PET-OMAD-S calculations in UPET, one candidate at a time, are used to find which of 10 crystals of four elements reaches an elastic constant C13 of 271.6 GPa within 6.0 GPa.

Earlier calculations give the volume per atom of each candidate:

```
candidate         volume per atom (Å³)
VBi2SbO8 (I-4)                   13.10
ZrTaW2N4 (R-3m)                  10.48
VWPC (R3m)                       11.86
CaGaGeH (P3m1)                   16.93
BeHg3SeS3 (R3m)                  23.07
YIn2BN4 (I4/mmm)                 12.08
Cd2HgTeS2 (P3m1)                 27.80
CdGeAsP (R3m)                    24.18
Zn3BeSeS3 (P3m1)                 18.66
Li2NbBiO6 (R-3)                  11.21
```

Earlier results show that crystals of four elements with a larger volume per atom mostly have a lower elastic constant C13. The selection follows this trend. For VBi2SbO8, the first candidate, the elastic constant C13 is 84.2 GPa. The value is too low. ZrTaW2N4, with a smaller volume per atom (10.48 Å³), gives 271.6 GPa. This crystal is the one sought, and the search ends.